Which pressure gives Ga2S3 (Imm2) the wanted mean nearest-neighbour distance

At which pressure does Ga2S3 (Imm2) reach a mean nearest-neighbour distance of 2.219 Å, to within 0.002 Å? This is settled by PET-OMAD-S calculations run in UPET. Available settings for the runs: 0, 2, 4 and 6 GPa, and no others.

A first run is made at 0 GPa and gives 2.250 Å.

Because pressure usually brings the atoms closer together, a value that is too high means stepping toward 2 GPa. Result: 2.238 Å.

Drawing a straight line through the two latest results puts the target at about 5.2 GPa, so 6 GPa is used as the nearest available setting. Result: 2.218 Å.

That is within tolerance, so the search stops here.